# Screening films that contain aluminium by band gap

The search is among 11 films that contain aluminium. The target is a band gap of 2.181 eV, within 0.100 eV. Calculations are made singly, with r2SCAN in VASP.

The mean nearest-neighbour distance of each candidate is known from earlier calculations. The values are listed below.

```
candidate,crystal structure,film,mean nearest-neighbour distance (Å)
Al3Ru2(101),I4/mmm,6.0 Å,2.489
AlBN2(010),Cm,4.0 Å,1.516
Al2GaBi3(010),Imm2,13.5 Å,2.747
Al2InAs3(11-20),P3m1,8.2 Å,2.464
YAlO3(11-20),R-3c,7.9 Å,1.927
ZnAl4Ni(100),I422,6.0 Å,2.389
AlInP2(100),Pmn2_1,8.0 Å,2.375
AlCuAg2(010),Cm,4.4 Å,2.612
ScAlN2(010),Cm,15.2 Å,1.913
SrAl4(100),I4/mmm,11.0 Å,2.795
Sc3Al2N5(100),C2/m,8.8 Å,2.001
```

It has been found for films that contain aluminium that, where the mean nearest-neighbour distance is larger, the band gap is mostly smaller. This guides the search. The first choice is Al2GaBi3(010), with a result of 0.310 eV. Too low a value is found. Next comes AlInP2(100), whose mean nearest-neighbour distance is smaller, at 2.375 Å. The result is 2.246 eV. This is the crystal that was looked for, and the search ends.